Locating a target volume per atom among crystals of space group I-4

To find a crystal among 12 crystals of space group I-4 whose volume per atom is 28.865 Å³, within 0.900 Å³, we run WC calculations in SIESTA 5.4.2 for one candidate at a time. For each candidate, the mean atomic mass is known in advance, as listed here.

| candidate | mean atomic mass (u) |
|---|---|
| Zn2SiSnAs4 | 72.16 |
| Zr2SiGeO8 | 34.26 |
| Zn2SiSnSb4 | 95.57 |
| AlGaCu2S4 | 44.00 |
| Zn2SiSnBi4 | 139.18 |
| Zr2TiGeO8 | 35.91 |
| Ga2HgTe4 | 121.49 |
| MgHgSn2As4 | 95.25 |
| AlGaAg2S4 | 55.09 |
| Cd2GeSnAs4 | 89.48 |
| Si9Sn | 37.15 |
| Ga2HgSe4 | 93.70 |

Since earlier results for crystals of space group I-4 show that a higher mean atomic mass mostly goes with a larger volume per atom, this trend serves as a guide in the search.

The search opens with Zr2TiGeO8, whose volume per atom is 10.588 Å³. This is too low, so we turn to a crystal with a higher mean atomic mass: Ga2HgTe4, with 121.49 u. It gives 31.963 Å³. The value lies above the target, so the next candidate should have a lower mean atomic mass. We choose Zn2SiSnSb4 (95.57 u) and obtain 29.626 Å³. This is the crystal that was sought, so the search ends here.